At which pressure does the product of resistivity and mean free path of TaNi2 (I4/mmm) come to 13.08 ×10⁻¹⁶ Ω m², within 0.02 ×10⁻¹⁶ Ω m²? The following runs with PBE in VASP settle this. The available settings are 0, 3, 6 and 9 GPa. Calculations at any other setting cannot be requested.

Our first setting is 3 GPa. The result is 13.21 ×10⁻¹⁶ Ω m². Since the result is too high and a single point says nothing about the direction, we add a run at 9 GPa, which gives 12.90 ×10⁻¹⁶ Ω m². A straight line through the last two runs reaches the target at about 5.5 GPa. The nearest setting available is 6 GPa, which gives 13.07 ×10⁻¹⁶ Ω m². The result is within the tolerance, which ends the search.